### Target mean nearest-neighbour distance: candidates from crystals that contain oxygen

Which of these 16 crystals that contain oxygen comes to a mean nearest-neighbour distance of 1.887 Å within 0.020 Å? Candidates are taken one at a time, with SCAN calculations in VASP 6.6.1.

For guidance, the known mean atomic mass of each candidate:

| candidate | structure | mean atomic mass (u) |
|---|---|---|
| SrAuO2 | P4/mmm | 79 |
| ZnGa4CdO8 | F-43m | 42 |
| KScZr2O6 | Pmm2 | 36 |
| TaPbO3 | cubic perovskite | 87 |
| KCu4O3 | P4/mmm | 43 |
| TiSnO4 | Cc | 38 |
| CaZr2PbO6 | P4/mmm | 53 |
| Ba2TiPbO6 | P4/mmm | 63 |
| WMoO6 | C2/m | 47 |
| HfAl2PbO6 | P4/mmm | 54 |
| Si2SnPbO8 | Cmmm | 43 |
| KScZr2O6 | Amm2 | 36 |
| TaO | Pm-3m | 98 |
| GeO2 | rutile | 35 |
| Sr3PbO4 | Pm-3m | 67 |
| ZrGeO4 | Cmmm | 38 |

For crystals that contain oxygen, earlier data show a larger mean nearest-neighbour distance mostly accompanying a higher mean atomic mass. That trend informs which candidate comes next.

We begin with ZnGa4CdO8. Its mean nearest-neighbour distance is calculated as 2.000 Å. As the result is above the target, the next candidate should have a lower mean atomic mass. GeO2, at 35 u, comes out at 1.883 Å. This crystal meets the target of 1.887 Å, so no further candidates need checking.